The goal is a mean nearest-neighbour distance of 2.0993 Å for FeO (rock salt), with a tolerance of 0.0005 Å. We vary the biaxial strain in the (111) plane and calculate each case with LDA in CP2K. Only a fixed set of settings can be run: 0, +0.8, +1.6 and +2.4 %.

At 0 %, the starting point, the value comes out as 2.0960 Å. Here the result is too low. Since stretching a crystal usually moves its atoms apart, we can tell where to look rather than guess. The next run uses +1.6 %, and it yields 2.1024 Å.

The last two runs define a straight line. It meets the target at about +0.82 %, so we take the nearest setting, +0.8 %. The result is 2.0991 Å. This is within the tolerance of the target, so the search ends after three runs.